Our target is a minimum direct gap of 0.57 eV, with a tolerance of 0.10 eV, somewhere among 10 crystals of three elements. We calculate the candidates one by one with LDA in VASP. Each candidate's mean atomic mass is known in advance. The values are:

```
candidate	structure	mean atomic mass (u)
Al3InO6	R3	29
HgPbSe2	P3m1	141
GaInO3	R-3	47
ZrSnO3	cubic perovskite	52
ZnCd3Te4	P-43m	114
Li5AgCl6	C2/m	30
InHO2	Pnnm	37
HfSi3O8	C2/m	33
AlBN2	Pm	16
MgSiP2	I-42d	29
```

Earlier results for crystals of three elements show that those with a higher mean atomic mass mostly have a smaller minimum direct gap. This guides which candidate to try next.

For the first candidate, HfSi3O8, the calculation gives 3.34 eV. Since the value is too high, we pick ZnCd3Te4, whose mean atomic mass is higher at 114 u. The calculation gives 0.76 eV. The result is above the target. We move to a crystal with a higher mean atomic mass, HgPbSe2 at 141 u, and obtain 0.54 eV. That settles it after three runs: this crystal is the one we were looking for.